### Determination of the pressure at which Zr (bcc) attains a target mean nearest-neighbour distance

To locate the pressure giving a mean nearest-neighbour distance of 3.0866 Å (within 0.0010 Å) for Zr (bcc), a series of PET-OMat-S calculations was run in UPET 0.3.1. The grid of settings comprised 0, 0.5, 1 and 1.5 GPa only.

Starting at 0 GPa, we obtained 3.0934 Å. Because pressure usually brings the atoms closer together, and the result up to that point was too high, 1 GPa was chosen next. It gave 3.0802 Å. From the last two points, a linear estimate put the target at roughly 0.52 GPa. The closest setting, 0.5 GPa, was used next and gave 3.0867 Å. This was within the tolerance, and the search ended.